Calculations with PBEsol (VASP) are used to find the pressure that brings the density of TiSnPb2S6 (Amm2) to 5.65 g/cm³, within 0.05 g/cm³. Calculations are available only at the following settings: 0, 1, 2 and 4 GPa.

At 0 GPa, the initial calculation yields 4.74 g/cm³. The current value is too low. Since pressure raises the density, the next run uses 2 GPa and gives 5.63 g/cm³. As this is within tolerance of the target value, no further runs are needed.